Among 9 crystals that contain silicon, I look for one with a formation energy of −1.4964 eV/atom, within 0.1000 eV/atom, calculating one candidate at a time with PBEsol in VASP 6.6.1.

The table below lists the mean nearest-neighbour distance of each candidate from earlier calculations.

| candidate | structure | mean nearest-neighbour distance (Å) |
|---|---|---|
| Cr2Co2SiGe | P-3m1 | 2.36 |
| Si3Ge | P-4m2 | 2.37 |
| NaLaNi4Si2 | P-6m2 | 2.45 |
| ZrHf2Si4SnO16 | P-4m2 | 1.71 |
| MgSiO3 | R3c | 1.81 |
| TiTaSi2 | Pmmm | 2.58 |
| Si4C3 | R-3m | 1.88 |
| SiGePb2O8 | Cmm2 | 1.89 |
| SiGe3O8 | C2 | 1.70 |

For crystals that contain silicon, earlier results show the mean nearest-neighbour distance and the formation energy mostly rising together. I use this to pick the next candidate.

First comes SiGe3O8. Its formation energy is −1.9861 eV/atom.

The result falls short, so a crystal with a larger mean nearest-neighbour distance comes next. For MgSiO3 (1.81 Å) I get −2.7712 eV/atom.

The result for MgSiO3 moves away from the target, against the rule of thumb, so the mean nearest-neighbour distance is not all that counts. Since the result lies below the target, I pick Cr2Co2SiGe, whose mean nearest-neighbour distance is larger at 2.36 Å. It gives −0.2431 eV/atom.

The value is too high. Next is SiGePb2O8, with a smaller mean nearest-neighbour distance of 1.89 Å, and it gives −1.4967 eV/atom.

That is within the tolerance, so this is the crystal the search was for.